**Finding the share of I replaced by Cl that gives Bi2I5Br (single layer) a target lattice parameter a**

Calculations with PBEsol, done in VASP 6.6.1, are used to find the share of I replaced by Cl at which the lattice parameter a of Bi2I5Br (single layer) comes to 7.1207 Å, within a tolerance of 0.0300 Å. For reference, the available settings are 0, 40, 60, 80 and 100 %, and no others.

The search starts at 40 %, with a result of 7.4442 Å. This is too high. One run does not show which way to go, so a second run is made at 80 %. It gives 7.1376 Å. This falls within the tolerance, so the search is complete.